Screening crystals that contain yttrium by formation energy

The target was a formation energy of -0.678 eV/atom, within 0.070 eV/atom, among 11 crystals that contain yttrium. Calculations used PBEsol in VASP 6.6.1, one candidate at a time. Each candidate's mean nearest-neighbour distance, as obtained in earlier calculations, is given in the following table.

```
candidate  structure  mean nearest-neighbour distance (Å)
Y3GaCdS7        P6_3                                 2.49
Y3ZnTlP4       P-43m                                 2.61
GdYN2         P4/mmm                                 2.44
NdLu2YO6         R32                                 2.17
YPd2Si2       I4/mmm                                 2.53
YMg3Si2       P6/mmm                                 2.80
YB2C2         P4/mbm                                 1.75
Y2Sc2InN5       Immm                                 2.29
LaYRu6Sn4     P6/mmm                                 2.75
SrYMg4        P6_3mc                                 3.22
NaYPd10       P6/mmm                                 2.69
```

Earlier results for crystals that contain yttrium showed that those with a larger mean nearest-neighbour distance mostly had a higher formation energy. This trend guided the choice of candidates. First, NdLu2YO6 was calculated. Its formation energy came out as -3.554 eV/atom. Below target, so the search moved to a larger mean nearest-neighbour distance: SrYMg4 (3.22 Å) gave -0.055 eV/atom. The result lay above the target. The next candidate, YMg3Si2, had a smaller mean nearest-neighbour distance (2.80 Å) and gave -0.156 eV/atom. Above target, so the search moved to a smaller mean nearest-neighbour distance: Y3ZnTlP4 (2.61 Å) gave -0.749 eV/atom. Linear estimate of the mean nearest-neighbour distance at the target: about 2.63 Å. Nearest remaining candidate: NaYPd10 (2.69 Å). Result: -0.219 eV/atom. The search, aimed at -0.678 eV/atom, stopped with no candidate left to try in the indicated range. The data collected and the rule guiding the search put the mean nearest-neighbour distance of the wanted crystal between 2.61 Å and 2.69 Å. The closest value obtained was -0.749 eV/atom, for Y3ZnTlP4.